The question here is at which biaxial strain in the (0001) plane the density of Ge2Sb2Te5 (P-3m1) reaches 5.822 g/cm³, within 0.009 g/cm³, and we answer it with rVV10 calculations in the unnamed code. Runs are only possible at the following settings: 0, +1, +2 and +3 %.

Starting from 0 %, the result is 5.993 g/cm³. Our current value is too high. Physics points the way here: stretching a crystal usually lowers its density. Following that, we moved to +1 % and obtained 5.934 g/cm³. A straight line through the last two runs reaches the target at about +2.9 %. The nearest available setting is +3 %, and it gives 5.820 g/cm³. With that, the result sits within the tolerance of the target, and the search closes after three runs.